# Finding the biaxial strain in the (0001) plane that gives SrGaSiH (P3m1) its wanted elastic constant C33

For SrGaSiH (P3m1), we search for the biaxial strain in the (0001) plane that brings the elastic constant C33 to 68.62 GPa, within 0.60 GPa. Each run uses PBEsol in Quantum ESPRESSO. The available runs use -2, -1, 0, +1 and +2 %, and nothing lies in between.

Starting at +2 %, we find 59.90 GPa. The search starts at the end of the available range, but the value there is too low. As a result, every remaining candidate lies on one side, and 0 % comes next. It yields 65.83 GPa.

A linear estimate from the last two runs puts the target near -0.9 %. We run the nearest available setting, -1 %, and obtain 68.38 GPa. This meets the target of 68.62 GPa within the tolerance, after three runs in total.